A search among crystals of four elements for a prescribed band gap

Among 13 crystals of four elements, one with a band gap within 0.070 eV of 1.221 eV is sought. Calculations are performed with PBE+D3 in Quantum ESPRESSO for a single candidate at a time. Structural relaxation was carried out beforehand with a different method, PBEsol. The candidates are listed below together with their mean atomic mass, which is known beforehand.

```
candidate           mean atomic mass (u)
Ga5SbAs3P (R3m)                     72.6
Li2TlCuO2 (I4mm)                    52.3
ZnCu2SiSe4 (I-4)                    67.1
AlGaAsP (Pmm2)                      50.7
ZnCd2SeS2 (I-4m2)                   72.2
Ga3InAsP3 (P3m1)                    61.5
MgCd3Te2Se2 (P3m1)                  96.8
AlB2Sb2As (P3m1)                    61.2
AlInSbN (P3m1)                      69.4
K2InAgF6 (Fm-3m)                    41.5
Mg3Zn5SeS7 (P3m1)                   44.0
Ga4SbAsP2 (I-4)                     67.2
Si2GeSnO8 (Pm)                      31.3
```

Earlier results for crystals of four elements show that those with a higher mean atomic mass mostly have a smaller band gap. This guides the choice of candidates. For Mg3Zn5SeS7, the first candidate, the band gap comes out as 1.800 eV. The value is above the target. A higher mean atomic mass is therefore sought, and Ga3InAsP3 (61.5 u) is calculated next, giving 0.769 eV. A linear estimate from the last two results places the target near a mean atomic mass of 53.8 u. The nearest remaining candidate is Li2TlCuO2, with 52.3 u, which yields 0.216 eV. For Li2TlCuO2 the result departs from the target rather than approaching it. The mean atomic mass therefore cannot be the sole guide, and further candidates are examined. Since the result is too low, the search moves to a lower mean atomic mass. The candidate AlGaAsP, whose mean atomic mass is 50.7 u, gives 1.252 eV. It is thus the crystal that was sought, and the search ends here.